Goal: pick, from 9 crystals that contain chlorine, a crystal with a refractive index of 1.480 within 0.009. The refractive index comes from PBEsol runs in VASP, one candidate at a time. Earlier calculations give the band gap of each candidate, as listed below.

```
candidate      structure  band gap (eV)
NaLi5Br2Cl4         C2/m           5.14
Cs2NaLaBr4Cl2     I4/mmm           4.38
KClO4           P4_2/nmc           5.52
CsKSnCl6           F-43m           2.49
Ca6As3Br2Cl         P31m           1.74
CsHClF              Ima2           5.20
Cs4BrCl3           Im-3m           4.92
Rb4Br3Cl           Im-3m           4.19
Na5LiBr2Cl4           C2           4.50
```

Among crystals that contain chlorine, those with a larger band gap mostly have a lower refractive index, according to earlier results. We use this to choose the next candidate. The first calculation, for Na5LiBr2Cl4, returns a refractive index of 1.661. The result exceeds the target. We move to a larger band gap and take KClO4 (5.52 eV), which yields 1.483. This crystal meets the target of 1.480, so the search ends after two runs.